For GaSe (single layer), we look for the share of Se replaced by Te that gives a band gap of 1.55 eV within 0.03 eV. The band gap is calculated with LDA, using CP2K 2026.2. The structures used here are not relaxed with the same method. They were relaxed earlier with PBEsol. The available settings are 0, 16.7, 50, 83.3 and 100 %. Values between them cannot be run.

The first run, at 50 %, gives 1.76 eV.

This is too high. One run does not show which direction to go, so a second run is made at 83.3 %. It gives 1.55 eV. This lies within the tolerance around the target, and the search is complete after two runs.